## Target mean nearest-neighbour distance for AlAs (rock salt): search over share of As replaced by P

Calculations with PBEsol in GPAW are used to determine the share of As replaced by P at which the mean nearest-neighbour distance of AlAs (rock salt) equals 2.5216 Å, within 0.0050 Å. Calculations are available only at the following settings: 0, 25, 50, 75 and 100 %.

The first run, at 50 %, gives 2.5733 Å.

Being too high, and with the direction not yet known from one run, the result calls for a second run at 25 %. This gives 2.6018 Å.

Linear estimation from the last two runs places the target near 95 %. The closest available setting, 100 %, gives 2.5196 Å.

This lies within the tolerance of the target value, and the search ends here.